The energy above the undeformed crystal of ScAl3 (Cu3Au type) should come to 34 meV/atom, within 2 meV/atom. The question is which isotropic strain achieves this. Runs with PBE in the unnamed plane-wave code are used to find out. The search is limited to +0.6, +1.2, +1.8, +2.4 and +3 %. Runs cannot be made at any other setting.

The opening run uses +2.4 %. It yields 22 meV/atom.

The value so far is too low. It is known that the energy rises as the crystal is deformed further. The next setting is therefore +3 %. It gives 34 meV/atom. The target is met. The search ends here, after two runs.